This section determines the biaxial strain in the (100) plane at which the band gap of Cd3Br4Cl2 (P-1) equals 4.754 eV to within 0.009 eV, using PBE0@PBE calculations in GPAW. The calculations were performed on structures relaxed beforehand with r2SCAN+D3(BJ). The available runs are restricted to -3.6, -2.4, -1.2 and 0 %, and no intermediate settings can be computed.

The search begins at -2.4 %, where the value is 4.883 eV.

This is too high, and a single run does not show in which direction to move. A second run is therefore made at -1.2 %, giving 4.831 eV.

From a linear estimate based on the last two runs, the target lies at about +0.6 %. The next run is therefore made at 0 %, the nearest available setting, and gives 4.754 eV.

This value meets the target of 4.754 eV within the tolerance, and no further run is needed.